Search among crystals of space group R3m that contain germanium for a target longitudinal speed of sound

Search over 12 crystals of space group R3m that contain germanium for a longitudinal speed of sound of 6.5 km/s, within 0.1 km/s. Method: PET-MAD-S 1.6. Program: UPET. One candidate per run.

For every candidate, the mean atomic mass is already known. It is listed below.

```
candidate	mean atomic mass (u)
GeSnTeSe	99.5
Si3Ge4Sn2C	62.4
ZrHfGeN	89.1
Si9Ge5	44.0
Si5Ge5Sn2C2	54.6
Si3Ge4Pb	72.7
Si4GeC5	24.5
TiWGeC	79.1
Ge4Pb7C3	126.9
TaSi4Ge4C	59.6
Ge4Te3SeS4	73.4
Mo4Ge3Sn	90.0
```

For crystals of space group R3m that contain germanium, earlier results indicate that the longitudinal speed of sound is mostly lower where the mean atomic mass is higher. The search uses this to decide which candidate to try.

TiWGeC is calculated first. It gives 5.0 km/s.

Too low. Next is a crystal with a lower mean atomic mass, TaSi4Ge4C at 59.6 u. Result: 5.0 km/s.

This is too low. The next candidate is Si9Ge5, whose mean atomic mass is lower, at 44.0 u. It gives 6.5 km/s.

This is the one that was looked for, with the target of 6.5 km/s met.